We look for an elastic constant C44 of 37 GPa, within 3 GPa, among 8 crystals of space group Fm-3m that contain nitrogen. One crystal is calculated at a time. The method is MACE-MPA-0, and the program is MACE.

The table below lists the mean nearest-neighbour distance of each candidate. These values come from earlier calculations.

\begin{tabular}{lr}
\hline
candidate & mean nearest-neighbour distance (Å) \\
\hline
Mg2Sc6N & 2.457 \\
Ni8CN & 2.005 \\
Ca6AuSiN2 & 2.615 \\
Sc7ZrN8 & 2.260 \\
Co8CN & 1.990 \\
Mn8CN & 2.021 \\
Ga8PN7 & 2.171 \\
Ca6SiBiN2 & 2.660 \\
\hline
\end{tabular}

Earlier results for crystals of space group Fm-3m that contain nitrogen show a trend. Those with a larger mean nearest-neighbour distance mostly have a lower elastic constant C44. This trend guides the choice of candidates.

The search starts with Sc7ZrN8. The result is 179 GPa. The value is too high. The next crystal, Ca6SiBiN2, has a larger mean nearest-neighbour distance of 2.660 Å. The result is 38 GPa. This crystal meets the target. No further candidates were checked.